Finding a target band gap among films that contain magnesium

Which of these 10 films that contain magnesium reaches a band gap of 2.0 eV, to within 0.1 eV? Candidates were calculated one by one, PBE in VASP 6.6.1. The mean nearest-neighbour distance of each candidate is known from earlier calculations:

| candidate | crystal structure | film | mean nearest-neighbour distance (Å) |
|---|---|---|---|
| Mg3Zn2O5(110) | I4/mmm | 6.4 Å | 2.120 |
| Mg3Au(0001) | – | 13 Å, Mg at the surface | 2.770 |
| BaMg2P2(11-20) | P-3m1 | 13.2 Å | 2.709 |
| Mg3Te2Se(10-10) | P6_3mc | 3.9 Å | 2.630 |
| Li2LuMg(110) | Heusler | 5.0 Å | 3.126 |
| MgPbSeS(11-20) | R3m | 6.1 Å | 2.588 |
| MgSiO3(100) | C2/m | 15.6 Å | 1.786 |
| MgSnN2(11-20) | P-6m2 | 3.7 Å | 2.100 |
| MgZnO2(010) | Pmc2_1 | 11.4 Å | 1.940 |
| Mg2SeS(11-20) | R3m | 10.3 Å | 2.464 |

Among films that contain magnesium, a larger mean nearest-neighbour distance has mostly gone with a smaller band gap in earlier results, so the search uses that.

MgPbSeS(11-20) first: 0.8 eV.

That is below target. Next is Mg3Zn2O5(110), with a smaller mean nearest-neighbour distance of 2.120 Å. Result: 2.1 eV.

This crystal meets the target within the tolerance. Total: two runs.